Problem: 9 crystals that contain hafnium are candidates for a band gap of 1.81 eV, within 0.20 eV. We calculate them one by one with TPSS in VASP 6.6.1. Before these calculations, the crystal structures were relaxed with PBE. For each candidate, the mean atomic mass is given:

| candidate | structure | mean atomic mass (u) |
|---|---|---|
| HfMoSe4 | P-4m2 | 98.4 |
| HfTa2ZnO8 | P2 | 61.1 |
| Hf2Ti2C3N | R3m | 62.8 |
| HfSnO4 | P-4m2 | 60.2 |
| HfZn2PbO6 | R3 | 61.2 |
| HfTiO4 | Pmma | 48.4 |
| Hf2NbMoSi4 | Pmmm | 82.3 |
| ZrHfO4 | P-4m2 | 55.6 |
| Hf3CN2 | P-3m1 | 95.9 |

Use the trend found earlier for crystals that contain hafnium: a higher mean atomic mass mostly means a smaller band gap.

The first candidate is Hf2Ti2C3N, with a band gap of 0.00 eV. Too low, so the next pick has a lower mean atomic mass: ZrHfO4, 55.6 u, giving 4.41 eV. By a straight line through the last two points, the target needs a mean atomic mass near 59.8 u. HfSnO4, with 60.2 u, is closest among the rest and yields 1.83 eV. The search ends here: this crystal is the one sought, after three runs.